**Target electron affinity of WS2 (P6_3/mmc): determination of the required number of layers**

The number of layers at which the electron affinity of WS2 (P6_3/mmc) reaches 4.225 eV within 0.010 eV is sought. It is determined by rev-vdW-DF2 calculations with VASP. Calculations can be carried out only at 1, 2, 3 and 5 layers.

The calculation at 1 layer yields 4.013 eV.

The opening run at the outermost setting gave too low a value. The search was accordingly continued on the only side left, with 2 layers, for which 4.137 eV was obtained.

Since the target has not yet been reached in this direction, 5 layers is taken next, with the result 4.283 eV.

A run at 3 layers, between 2 layers and 5 layers where the target lies, yields 4.221 eV.

The target of 4.225 eV is thus met within the tolerance, and the search is concluded after four runs.